Runs in Quantum ESPRESSO 7.5 with PBEsol are used to find the pressure at which the maximum zone-centre phonon frequency without LO shift of SiO2 (rutile) comes to 957.77 cm⁻¹, to within 3.00 cm⁻¹. The choice is restricted to 0, 4, 8 and 16 GPa.

Starting at 0 GPa, the value comes out at 926.53 cm⁻¹. Since the first run sat at the edge of the available settings and its value was too low, the remaining settings all lie on one side. Of these, 4 GPa is tried next and gives 943.36 cm⁻¹.

A straight line through the two latest points meets the target at roughly 7.4 GPa. Next is 8 GPa, the nearest available, giving 959.62 cm⁻¹. That is within the tolerance, so the search ends here.